Among 11 crystals of three elements, the aim is to find a crystal with a density of 3.67 g/cm³, within 0.20 g/cm³. Each candidate is calculated in turn, using OFR2 in VASP. For all candidates the mean atomic mass is known in advance, as the following table shows.

```
candidate  structure  mean atomic mass (u)
Al3SbAs2        Cmcm                 58.76
TiAl5Ir       P4/mmm                 53.57
Hf2Al3Ni        R-3m                 82.77
Al2SbAs        P-6m2                 62.66
Nb2CN           Imm2                 52.96
Cd4SeS3           Cm                 78.10
BaNiCu2          R3m                 80.78
CdSiP2         I-42d                 50.61
ZrSeO         P4/nmm                 62.06
Ta2IrW       Heusler                184.49
Ti3NbAl12      Im-3m                 35.02
```

Earlier results for crystals of three elements indicate that a higher mean atomic mass mostly goes with a higher density, and the workflow uses this to choose among the candidates.

The first calculation, for Al3SbAs2, yields 4.95 g/cm³.

With the last result too high, CdSiP2 is chosen next for its lower mean atomic mass of 50.61 u. Its calculation gives 3.99 g/cm³.

This is too high, so the next candidate should have a lower mean atomic mass. The choice is Ti3NbAl12, whose mean atomic mass is 35.02 u, and it gives 3.78 g/cm³.

The result matches the target of 3.67 g/cm³ within the tolerance, so the search stops with this crystal.